I went looking among 11 crystals of space group Pnma for one with a formation energy of -1.49 eV/atom (tolerance 0.09 eV/atom), running VASP with PBE+U on one candidate after another.

The table below lists the volume per atom of each candidate, which I took from earlier calculations.

| candidate | volume per atom (Å³) |
|---|---|
| GdCo2Sn4 | 20.16 |
| EuNi2Si | 16.47 |
| SrVGeO4 | 14.94 |
| RbNiPbO4 | 17.74 |
| VTlNiO4 | 11.27 |
| Rb2Fe2O3 | 22.12 |
| LiCoPO4 | 10.16 |
| LiVBO4 | 9.52 |
| LuVO3 | 11.22 |
| EuPdPb | 26.14 |
| MgCrCoO4 | 9.27 |

For crystals of space group Pnma, previous results suggest that a larger volume per atom tends to mean a higher formation energy, and I picked candidates accordingly. For LuVO3, my first calculation, I got -3.33 eV/atom. That was too low. I tried Rb2Fe2O3 next, with a volume per atom of 22.12 Å³, which is larger, and found -1.54 eV/atom. So this is the crystal I was looking for, and I stopped after two runs.